This section reports on a search for the share of Te replaced by S at which Cd4TeSe3 (Cm) attains a lattice parameter b of 4.405 Å, with a tolerance of 0.006 Å. All runs use PBEsol in SIESTA. Only the settings 0, 33.3, 66.7 and 100 % are open to calculation in the present work.

The initial run was made at 33.3 % and produced 4.364 Å. This value is too low, and a single run does not show in which direction to proceed. A second run was therefore made at 66.7 %, giving 4.325 Å. The last step went in the wrong direction, so the next run was made on the other side, at 0 %. It gave 4.408 Å. The result is within the tolerance, so no further runs are required.

All of the runs discussed in this section are collected below in chronological order.

```
share replaced (%)  b (Å)
33.3                4.364
66.7                4.325
0                   4.408
```